## Searching among crystals of space group F-43m for a chosen mean nearest-neighbour distance

This search runs through 15 crystals of space group F-43m, one calculation at a time, until one has a mean nearest-neighbour distance of 2.47 Å, within 0.02 Å. All calculations use PBE in VASP. Each candidate comes with a known mean atomic mass, as listed here.

| candidate | mean atomic mass (u) |
|---|---|
| K2MgGeO4 | 30 |
| TiCu2Ir | 92 |
| BaSrYTaO6 | 59 |
| LiAl5S8 | 28 |
| SrZrTiPbO6 | 53 |
| CoNi2Cu | 60 |
| Cr4InCuS8 | 46 |
| Cr4AlAuS8 | 49 |
| Mn4AlCuSe8 | 67 |
| NaLaZrHfO6 | 53 |
| NaLiTi4O8 | 25 |
| HfNbFe4 | 82 |
| NiAgAu2 | 140 |
| GaInN2 | 53 |
| KNaTiF6 | 25 |

In earlier results for crystals of space group F-43m, the mean atomic mass and the mean nearest-neighbour distance have mostly risen together, so that a higher mean atomic mass meant a larger mean nearest-neighbour distance. The search follows this trend.

1. The first candidate is SrZrTiPbO6, whose mean nearest-neighbour distance comes out at 2.17 Å.
2. Since the value falls short, the search moves to TiCu2Ir, whose mean atomic mass of 92 u is higher. It gives 2.62 Å.
3. Following a straight line through the latest pair of results gives a mean atomic mass of about 79 u. At 82 u, HfNbFe4 is the closest candidate left, and it gives 2.57 Å.
4. A linear estimate from the two latest results suggests a mean atomic mass of roughly 62 u. Among those not yet tried, CoNi2Cu is nearest, with 60 u. Its result is 2.44 Å.
5. A straight line through the last two results puts the target at a mean atomic mass of about 65 u. Of the candidates left, Mn4AlCuSe8 comes nearest (67 u), and it gives 2.46 Å.

This result is within the tolerance, and so this crystal is the answer to the search.